**Search over strain along [11-20] under uniaxial stress for a chosen band gap in KNbO3 (R3m)**

Runs with r2SCAN in GPAW are used to locate the strain along [11-20] under uniaxial stress at which the band gap of KNbO3 (R3m) equals 2.455 eV, within 0.030 eV. All structures had been relaxed with PBE prior to the calculations. Available settings for the runs: -2.4, -1.6, -0.8 and 0 %. No other values can be run.

Initial setting -2.4 %. Result: 2.289 eV. The starting setting was the end of the available range, and its value was too low. The search can move in one direction only. Next: -1.6 %, giving 2.465 eV. That meets the target 2.455 eV within tolerance. Search stopped after two runs. By interpolation between the runs, the exact value 2.455 eV corresponds to about -1.645 %.